### A crystal with a target mean nearest-neighbour distance from a set of crystals of space group Cm that contain carbon

One candidate at a time, MACE-MPA-0 calculations in MACE 0.3.16 give the mean nearest-neighbour distance of 15 crystals of space group Cm that contain carbon, until one reaches 1.94 Å within 0.02 Å. The candidates, with their known mean atomic mass:

| candidate | mean atomic mass (u) |
|---|---|
| Si6Ge2SnC3 | 39.0 |
| TaNb4VC2N4 | 57.0 |
| GeC | 42.3 |
| ZrSi5SnC5 | 34.2 |
| Si4Ge5C3 | 42.6 |
| Ta2Nb4C3 | 85.5 |
| Si7C | 26.1 |
| Sn7C | 105.4 |
| Hf2Ta3C5 | 96.0 |
| Si7Ge8C | 49.4 |
| Ta3W3C5 | 104.9 |
| Si8GeSn2C5 | 37.2 |
| TaNb2W3C5 | 88.9 |
| GePb3C2 | 119.7 |
| Ge7C | 65.1 |

Among crystals of space group Cm that contain carbon, a higher mean atomic mass has mostly gone with a larger mean nearest-neighbour distance in earlier results. The search uses this as a guide. The first candidate is Si4Ge5C3, with a mean nearest-neighbour distance of 1.99 Å. The value is above the target. A candidate with a lower mean atomic mass, ZrSi5SnC5 at 34.2 u, gives 1.94 Å. The result is within tolerance, and the search ends with this crystal after two runs.